Which biaxial strain in the (001) plane gives Nb2AsP (Cc) a density of 7.23 g/cm³? A result within 0.01 g/cm³ counts as a hit. Runs are made with MACE-MPA-0 in MACE. The runs are limited to -1.6, -0.8, 0, +0.8 and +1.6 %.

At -0.8 %, the first run gives 7.42 g/cm³. The result so far is too high. We know that stretching a crystal usually lowers its density. So the next run uses +0.8 %. It gives 7.30 g/cm³. By a straight line through the last two points, the target lies at about +1.73 %. We run at +1.6 %, the nearest setting. This gives 7.23 g/cm³. This result matches 7.23 g/cm³ within the tolerance. So the search is complete.